We looked for a crystal among 9 crystals of the Cu3Au type whose linear thermal expansion coefficient at 300 K is 14.3 ×10⁻⁶/K, with a tolerance of 0.7 ×10⁻⁶/K. Each candidate was calculated in turn with PET-OMAD-S in UPET.

The table below lists the Debye temperature of each candidate, taken from earlier calculations.

| candidate | elastic Debye temperature (K) |
|---|---|
| Li3Ag | 239 |
| CuIr3 | 343 |
| LaPb3 | 99 |
| Au3Rh | 175 |
| PtRh3 | 449 |
| YIn3 | 229 |
| ScPd3 | 337 |
| Al3In | 248 |
| Al3Rh | 423 |

Earlier results for crystals of the Cu3Au type show that those with a higher Debye temperature mostly have a smaller linear thermal expansion coefficient at 300 K. We used this to guide which candidate to try. First we calculated LaPb3: 25.4 ×10⁻⁶/K. This is higher than we want, so we went to Li3Ag, whose Debye temperature of 239 K is higher. We get 38.7 ×10⁻⁶/K. This goes against the rule of thumb: Li3Ag takes us further from the target. Clearly the Debye temperature does not decide everything, so we continued. As the result lies above the target, the next choice is PtRh3, with a higher Debye temperature of 449 K. It gives 7.8 ×10⁻⁶/K. The linear estimate from the last two results is a Debye temperature of about 405 K. We chose Al3Rh, the nearest of those left at 423 K, and got 14.4 ×10⁻⁶/K. This matches 14.3 ×10⁻⁶/K within the tolerance, so the search is over.